### Finding the strain along [1-100] under uniaxial stress that gives WN2 (P-6m2) a chosen density

The question here is at which strain along [1-100] under uniaxial stress the density of WN2 (P-6m2) reaches 12.53 g/cm³, within 0.01 g/cm³. We answer it with PBEsol calculations in the unnamed code. For this question the available settings are -1, 0, +1 and +2 %. Intermediate values cannot be run.

A first run at 0 % yields 12.45 g/cm³. The result so far is too low, and stretching a crystal usually lowers its density. On that basis the search continues with -1 %, which returns 12.53 g/cm³. This is within the tolerance, so the search ends here.